Adjusting the pressure to set the lattice parameter a of RbZr2InO6 (I-42m)

The question was at which pressure the lattice parameter a of RbZr2InO6 (I-42m) would reach 5.76 Å, within 0.01 Å. Calculations with revPBE in SIESTA 5.4.2 were used to answer it. Only the settings 0, 2, 4 and 6 GPa were open to calculation.

The value obtained in the first run, at 0 GPa, was 5.80 Å. The current result was too high. As pressure usually shortens the lattice parameters, the setting was moved to 4 GPa, where the value came out at 5.73 Å. The last two runs, joined by a straight line, pointed to about 2.3 GPa. The next run was therefore made at 2 GPa, the nearest setting available, and gave 5.76 Å. It fell within the tolerance, so the search stopped at this point.